# Which of the cadmium-doped crystals has the required maximum gap near the Fermi level?

Worked exercise: from a list of 12 cadmium-doped crystals, identify one with a maximum gap near the Fermi level of 7.511 eV, give or take 0.200 eV. The calculations use r2SCAN in VASP and are done one by one.

We begin with the distance to the site's neighbours of each candidate, known from previous calculations and set out below.

```
candidate     crystal structure                             defect  mean distance to neighbours (Å)
NaLuS2                     R-3m         Cd-doped, cell of 28 atoms                             2.85
Al3As2P                      Cm         Cd-doped, cell of 36 atoms                             2.57
In3Ag3Hg2Te8                P-4         Cd-doped, cell of 32 atoms                             2.83
InI                        Cmcm         Cd-doped, cell of 28 atoms                             3.30
AlIn3O6                      R3         Cd-doped, cell of 40 atoms                             2.30
SrCO3                      R-3c         Cd-doped, cell of 40 atoms                             2.35
AlAgS2                    I-42d         Cd-doped, cell of 32 atoms                             2.51
BiSb3Se6                      –  Cd-doped, sheet, cell of 20 atoms                             2.88
AlF3                       R-3c         Cd-doped, cell of 32 atoms                             2.10
Al3Ga2In3N8                P3m1         Cd-doped, cell of 48 atoms                             2.22
AlGaSbAs                   Pmm2         Cd-doped, cell of 32 atoms                             2.69
InAlN2                     P3m1         Cd-doped, cell of 36 atoms                             2.27
```

For cadmium-doped crystals, earlier results indicate that the maximum gap near the Fermi level is mostly smaller where the distance to the site's neighbours is larger. We let this steer the search.

The first candidate is Cd-doped BiSb3Se6, whose maximum gap near the Fermi level comes out at 0.878 eV. Too low, so a smaller distance to the site's neighbours is wanted. We take Cd-doped AlF3 (2.10 Å), which yields 7.597 eV. This crystal is therefore the one we wanted, found after two runs.